At which share of Te replaced by S does the lattice parameter a of PbTe (rock salt) reach 5.9359 Å, within 0.0300 Å? Calculations with revTPSS in VASP 6.6.1 answer this. Results can be obtained at 0, 25, 50, 75 and 100 % only.

The search begins at 0 %, which gives 6.4883 Å. The first run used an end setting. Its result is too high. So the remaining candidates all lie on one side. The run at 50 % comes next. It yields 6.2504 Å.

The last step went the right way, but not far enough. The next run goes further, to 75 %. It gives 6.1106 Å. The step helped but did not reach the target. A further step to 100 % gives 5.9518 Å. This lies within the tolerance. The search ends after four runs.

Below is every run from this search, earliest first.

```
share replaced (%)   a (Å)
0                   6.4883
50                  6.2504
75                  6.1106
100                 5.9518
```